# Locating a required transverse speed of sound among crystals of space group Pmmm that contain ruthenium

Aim: to find which of 10 crystals of space group Pmmm that contain ruthenium has a transverse speed of sound of 3.281 km/s, within 0.040 km/s. The transverse speed of sound is calculated with PET-OMat-S in UPET, one candidate at a time. The table below lists the volume per atom of each candidate, taken from earlier calculations.

| candidate | volume per atom (Å³) |
|---|---|
| Al4NiCu2Ru | 13.0 |
| NiRu3 | 13.1 |
| IrRuWMo | 15.0 |
| NiPdPtRu | 13.9 |
| Ta2Co3Ru3 | 13.5 |
| Hf2TiRuN4 | 10.8 |
| TaCoRuMo | 14.5 |
| NiRhRu2 | 13.2 |
| Ti2TaRuO8 | 11.1 |
| TaCoAgRu | 14.6 |

For crystals of space group Pmmm that contain ruthenium, previous results show that the transverse speed of sound is mostly lower where the volume per atom is larger. The next candidate is chosen with this in mind. First to be calculated is Ta2Co3Ru3, with 2.903 km/s. Since the value lies below the target, Al4NiCu2Ru is chosen for its smaller volume per atom of 13.0 Å³. Its result is 3.265 km/s. The crystal sought has thus been found, and the search is complete.